Finding the pressure that gives HfAu2 (I4/mmm) a chosen maximum zone-centre phonon frequency without LO shift

Our task is to find the pressure that brings the maximum zone-centre phonon frequency without LO shift of HfAu2 (I4/mmm) to 155.63 cm⁻¹, within 0.70 cm⁻¹. Each trial is a calculation with PBEsol, run in VASP. The available settings are limited to 0, 2, 4 and 8 GPa. Other settings cannot be computed.

The first run, at 0 GPa, gives 148.47 cm⁻¹. The opening run, at one extreme of the settings, fell short of the target. Because of this, only settings on one side are left. We try 2 GPa next and obtain 152.27 cm⁻¹. Following the straight line through the last two runs leads to about 3.8 GPa. So the next run is at 4 GPa, which yields 155.95 cm⁻¹. We are now within the tolerance, and the search is complete.

Here are all the runs from this text, set out in order. The first row is the first run made.

| pressure (GPa) | max. phonon at Γ, no LO shift (cm⁻¹) |
|---|---|
| 0 | 148.47 |
| 2 | 152.27 |
| 4 | 155.95 |